This section seeks the biaxial strain in the (100) plane for which MgTiCu2O4 (C2/m) attains a band gap of 0.848 eV, allowing a deviation of 0.007 eV. The band gap is calculated with LDA using CP2K. The calculations were performed on crystal structures that had first been relaxed with PBE. Runs were possible at 0, +1, +2 and +3 % only, and the discussion below is confined to these settings.

Beginning at 0 %, the first run returns 0.801 eV. An extreme setting was chosen for the first run, and the result falls short of the target. Consequently the search is confined to one side of the range. The next run, at +1 %, returns 0.850 eV.

This is sufficiently close to the target value of 0.848 eV, and the search ends here. By interpolation between the results, the setting for exactly 0.848 eV is estimated at about +0.96 %.